### Status of the search among crystals of space group Pm for a wanted volume per atom

This search covers 13 crystals of space group Pm. The target is a volume per atom of 30.4 Å³, with a tolerance of 0.5 Å³, and I calculate the candidates singly with PBE+D3(BJ) in the unnamed code. The candidates are listed below with their known values of mean atomic mass.

| candidate | mean atomic mass (u) |
|---|---|
| W3MoTe4S4 | 107.18 |
| NbWMo2Te8 | 124.12 |
| NbWMo2S8 | 60.43 |
| WMo3Se3S5 | 72.41 |
| Al3B5P8 | 23.92 |
| Sn4Te3Se2S3 | 92.65 |
| TaMo3Se2S6 | 68.26 |
| ZrTiTeSe3 | 83.93 |
| VMo3Se2S6 | 57.42 |
| In4Te3S | 109.27 |
| Mo4Te6SeS | 105.04 |
| Sc2InBiTe6 | 117.93 |
| NbMo3Se2S6 | 60.92 |

Among crystals of space group Pm, earlier results show that a higher mean atomic mass mostly goes with a larger volume per atom. I let this guide which candidate to try. I started with Al3B5P8. Its volume per atom comes out as 14.6 Å³. The value is too low. So the next pick is W3MoTe4S4, whose mean atomic mass is higher, at 107.18 u. It gives 21.5 Å³. The value is below the target. I therefore chose Sc2InBiTe6, with its higher mean atomic mass of 117.93 u, and got 30.3 Å³. I therefore ended the search here, since this is the crystal I set out to find.